**Finding the pressure that gives CrB2 (P6/mmm) its wanted lattice parameter a**

At which pressure does the lattice parameter a of CrB2 (P6/mmm) reach 2.9552 Å, within 0.0020 Å? Calculations with MACE-MPA-0 in MACE answer this. The available runs use 0, 4, 8 and 16 GPa, and nothing lies in between.

We start at 0 GPa and obtain 2.9813 Å. The current result is too high. Since pressure usually shortens the lattice parameters, the next run moves to 4 GPa, which gives 2.9680 Å. From a straight line through the last two points, the target lies at about 7.8 GPa. The nearest setting, 8 GPa, gives 2.9552 Å. The result falls within the tolerance, which completes the search.